The question is at which share of Zr replaced by Hf the formation energy of Zr2NiPtGe2 (P-4m2) reaches -0.841 eV/atom, within 0.001 eV/atom. This can be answered with calculations using PET-OMat-S in UPET. The set of settings is fixed at 0, 33.3, 66.7, 83.3 and 100 %, and runs outside that set are not possible.

The first calculation is at 100 % and yields -0.837 eV/atom. At an end of the range, the first value was too high. There is nothing further out to try, so the search steps inward to 66.7 %, where the value is -0.850 eV/atom. Drawing a straight line through the last two points puts the target near 90 %. I used 83.3 %, the closest available setting, and got -0.844 eV/atom. No setting hits the target. The target of -0.841 eV/atom lies between the results for 83.3 % and 100 %, which are neighbouring settings, but neither result is within tolerance. The closest is 83.3 %, with -0.844 eV/atom. A straight line between the two results reaches the target at about 90 %.